The aim is to find the pressure at which the lattice parameter c of RbTe2Se6 (R-3m) reaches 23.88 Å, within 0.03 Å. Calculations with r2SCAN in the unnamed code are used to answer this. The choice is limited to 0, 1, 2 and 3 GPa, because runs were possible only at these settings.

The search begins at 0 GPa, and the result there is 24.12 Å. Up to this point the value was too high. It is known that pressure usually shortens the lattice parameters, so the search moved to 1 GPa and obtained 23.94 Å. The direction was right, but the step was too small. A run further on, at 3 GPa, gives 23.60 Å. The target lies between the results at 1 GPa and 3 GPa, so the next run is at 2 GPa, between them. It gives 23.77 Å. The target of 23.88 Å lies between the results for 1 GPa and 2 GPa, which are neighbours among the available settings. Neither result is within the tolerance, so the search found no matching setting. The nearest is 1 GPa at 23.94 Å, and linear interpolation puts the target at about 1.4 GPa.